Using tblite at the GFN1-xTB level, we search for the pressure at which the density of BN (P-6m2) equals 2.391 g/cm³ within 0.010 g/cm³. The available runs are restricted to settings of 0, 0.5, 1 and 1.5 GPa.

The search starts at 0 GPa and returns 2.227 g/cm³.

The value obtained so far is too low. Since pressure raises the density, the next run used 0.5 GPa, which gave 2.311 g/cm³.

A linear estimate based on the last two runs places the target near 0.98 GPa. The closest available setting is 1 GPa, which yields 2.371 g/cm³.

The direction was right but the step too small. A run at 1.5 GPa, further along, gives 2.420 g/cm³.

No available setting meets the target of 2.391 g/cm³ within the tolerance. The adjacent settings 1 GPa and 1.5 GPa bracket it, and the nearer result is that of 1 GPa, namely 2.371 g/cm³. A straight line between the two results would reach the target near 1.20 GPa.

The following table summarises all runs in the order in which they were performed.

```
pressure (GPa)  density (g/cm³)
0                         2.227
0.5                       2.311
1                         2.371
1.5                       2.420
```